The task is to find which of 10 crystals of space group C2 that contain oxygen comes to a band gap of 2.251 eV, allowing 0.090 eV. The candidates are calculated with PBE in VASP, one at a time. The table below lists the formation energy of each candidate, taken from earlier calculations.

```
candidate     formation energy (eV/atom)
Li4Cd2SiGeO8                     -1.9681
Cs2BiAsO4                        -1.3933
Ge2SnO6                          -1.5268
LuYTa2O8                         -3.2853
Zr3Hf3Ti2O16                     -3.3633
Li4TaSbO6                        -2.1001
Ti3Ge3S2O2                       -0.9650
NaLiTaNbO6                       -2.5977
Ca2WMoO8                         -2.5700
BaSrAg4O4                        -1.1576
```

For crystals of space group C2 that contain oxygen, previous calculations suggest that a higher formation energy usually goes together with a smaller value of the band gap. The search made use of this trend. The first calculation is for Ca2WMoO8 and gives 3.238 eV. The result lies above the target, so Li4Cd2SiGeO8 is tried next, as its formation energy is higher (-1.9681 eV/atom). It gives 2.642 eV. The last two results give a straight line. The target lies at a formation energy of about -1.5732 eV/atom. Of the candidates left, Ge2SnO6 is closest (-1.5268 eV/atom). It gives 2.510 eV. The value is too high. The next choice is therefore Cs2BiAsO4, which has a higher formation energy of -1.3933 eV/atom, and its result is 2.301 eV. This result is close enough to the target of 2.251 eV, so the search ends with this crystal after four runs.